This search looks for a crystal with a surface energy of 1.5 J/m², within 0.1 J/m², among 8 films that contain calcium. Each candidate is calculated separately with PET-OMat-S+D3(BJ) as implemented in UPET.

The mean nearest-neighbour distance of each candidate is known from earlier calculations and is listed below.

```
candidate        crystal structure    film  mean nearest-neighbour distance (Å)
CaBe2As2(11-20)              P-3m1   9.5 Å                               2.3671
Ca2IN(11-20)                  R-3m   7.5 Å                               2.5170
CaZrS3(010)                   Pnma   7.4 Å                               2.5164
CaMg2Bi2(0001)               P-3m1   7.6 Å                               2.9149
CaMgSi(010)                   Pnma   8.8 Å                               2.7549
CaB6(110)                    Pm-3m  14.7 Å                               1.8445
Ca2TeSe(11-20)                 R3m   4.7 Å                               2.8043
CaSnO3(001)                   Pnma  11.2 Å                               2.1122
```

For films that contain calcium, earlier results indicate that the surface energy is mostly lower where the mean nearest-neighbour distance is larger. This trend is used to select the next candidate.

1. CaMg2Bi2(0001) is calculated first. Its surface energy is 0.7 J/m².
2. Since the value falls short of the target, the search moves to a smaller mean nearest-neighbour distance and takes Ca2IN(11-20) (2.5170 Å). Its result is 0.8 J/m².
3. The result is too low. The next candidate therefore has a smaller mean nearest-neighbour distance: CaSnO3(001), at 2.1122 Å, which gives 1.5 J/m².

The result agrees with the target of 1.5 J/m² within the tolerance, and this crystal is therefore the one that was sought.